## Screening films with (11-20) faces by ionisation energy

Among 9 films with (11-20) faces, I want one whose ionisation energy is 7.52 eV, within 0.07 eV. I run HSE03 in VASP 6.6.1, one candidate after another. All structures had been relaxed with PBEsol first.

I start from the band gaps calculated earlier for each candidate.

| candidate | crystal structure | film | band gap (eV) |
|---|---|---|---|
| CdHgSeS(11-20) | R3m | 6.4 Å | 1.81 |
| Ag6TeO6(11-20) | R-3 | 5.1 Å | 0.79 |
| MgZn3O4(11-20) | P3m1 | 8.1 Å | 3.07 |
| ZnSiN2(11-20) | R3m | 9.2 Å | 2.13 |
| Al4GaP5(11-20) | R3m | 5.8 Å | 0.88 |
| In3SbAsP(11-20) | P3m1 | 8.7 Å | 1.38 |
| GaInAs2(11-20) | R3m | 10.4 Å | 1.20 |
| Zn3BeSeS3(11-20) | P3m1 | 7.5 Å | 3.62 |
| AgHF2(11-20) | R-3m | 3.7 Å | 4.13 |

Previous results for films with (11-20) faces link band gap and ionisation energy. Those with a larger band gap mostly have a higher ionisation energy, and I choose on that basis.

Starting with GaInAs2(11-20): 5.16 eV.

Below target. The next choice is AgHF2(11-20), with a larger band gap of 4.13 eV, giving 7.55 eV.

That is the crystal sought. I needed two runs to find it.